**Finding a crystal with a chosen band gap among crystals of three elements**

Which of these 15 crystals of three elements has a band gap of 6.999 eV, within 0.200 eV? I calculate the band gap one candidate at a time, with RS-DDH in VASP. Before computing the values, I relaxed the structures with r2SCAN. Known mean atomic mass for all candidates:

\begin{tabular}{lrr}
\hline
candidate & structure & mean atomic mass (u) \\
\hline
AgPN2 & I-42d & 41.7 \\
AlInP2 & Pmn2\_1 & 50.9 \\
TaIrSn & half-Heusler & 164.0 \\
HfPbO3 & cubic perovskite & 86.7 \\
SrCaO2 & P4/nmm & 39.9 \\
Cd3HgS4 & P3m1 & 83.3 \\
NbRhPb & half-Heusler & 134.3 \\
Cd3HgSe4 & P3m1 & 106.7 \\
InAlN2 & Pmn2\_1 & 42.5 \\
Be2SeS & I-42d & 32.3 \\
Ti3GeO8 & P-4m2 & 28.7 \\
NbRhGe & half-Heusler & 89.5 \\
Cd3TeS2 & I-4m2 & 88.2 \\
Ba2Ag2O3 & C2/m & 76.9 \\
Ba2Cu2O3 & C2/m & 64.2 \\
\hline
\end{tabular}

My choice follows earlier results for crystals of three elements, in which the band gap is mostly smaller where the mean atomic mass is higher.

The first calculation, for InAlN2, gives 2.428 eV. That is below the target. Next is Ti3GeO8, with a lower mean atomic mass of 28.7 u. Result: 6.871 eV. That is the crystal sought. I needed two runs to find it.